Search log for HfSiO4 (I-4m2): which biaxial strain in the (001) plane gives a birefringence of 0.048, with a tolerance of 0.001? Each point is an LDA calculation in VASP. We can run at -1.5, -0.75, 0, +0.75 and +1.5 %, with nothing in between.

Run 1, at 0 %, comes out at 0.038. That is too low, and one run does not show which way to move, so a second run goes at −0.75 %. It gives 0.043. A straight line through the last two runs reaches the target near −1.50 %. The nearest available setting is −1.5 %, which gives 0.048. Close enough to 0.048. Done after three runs.